Goal: find the pressure at which Co6WMo (P-6m2) has a change in volume per atom of -6.10 % (±0.20 %). All runs used PBE in VASP 6.6.1. Runs are only available at 5, 10, 15 and 20 GPa.

I started at 10 GPa and got -3.38 %.

That is too high, and one run doesn't tell which way to go, so I tried 5 GPa: -1.77 %.

A straight line through the last two runs reaches the target at about 18.4 GPa. The nearest available setting is 20 GPa, which gives -6.22 %.

This is within the tolerance, and the search is done.

All runs, in the order they were made:

```
pressure (GPa),change in volume (%)
10,-3.38
5,-1.77
20,-6.22
```